Wanted is the share of O replaced by S at which the lattice parameter c of LuYO3 (R32) comes to 16.77 Å, give or take 0.30 Å. The answer comes from calculations with PBE in VASP. The available settings are limited to 0, 16.7, 50, 83.3 and 100 %.

The search begins at 50 %, which gives 17.53 Å.

The value is above the target. With one point the direction is unknown. A second run at 16.7 % gives 16.07 Å.

Neither 16.7 % nor 50 % gives a result within the tolerance. They are neighbours, and 16.77 Å lies between their results. The nearest is 16.7 %, with 16.07 Å. A straight line between the two reaches the target at about 33 %.